The question is which pressure gives LiHgB2C2 (P-3m1) a lattice parameter a of 2.7544 Å, within 0.0020 Å. It is answered by calculations with PBE+D4, carried out in VASP. Calculations are available only at the following settings: 0, 2, 4, 6 and 8 GPa.

The first setting tried is 0 GPa, and the value there is 2.7589 Å. It is known that pressure usually shortens the lattice parameters. With the current value too high, the next run therefore uses 4 GPa and returns 2.7445 Å. A linear estimate based on the last two runs gives about 1.3 GPa. Taking the nearest available setting, 2 GPa, the result is 2.7512 Å. Between the adjacent settings 0 GPa and 2 GPa the result passes through the target of 2.7544 Å, but neither value is within the tolerance, so no setting is found. Of the two, 2 GPa comes closest, at 2.7512 Å. By linear interpolation the target corresponds to approximately 1.2 GPa.